The question here is which biaxial strain in the (001) plane gives Sc2Al3Pd3 (P-4m2) a volume per atom of 16.530 Å³, to within 0.010 Å³. Calculations with r2SCAN, run in the unnamed plane-wave code, are used to answer it. Calculations are available only at the following settings: 0, +0.75, +1.5 and +2.25 %.

Run 1 is made at +2.25 %. It gives 16.694 Å³. Because stretching a crystal usually gives it more volume, a result that is too high tells us which side to search next. The protocol takes +1.5 % and obtains 16.623 Å³. The last two runs, joined by a straight line, point to roughly +0.52 %. The closest setting that can be used is +0.75 %, and it yields 16.534 Å³. With this the target of 16.530 Å³ is met within the tolerance, and the search is complete.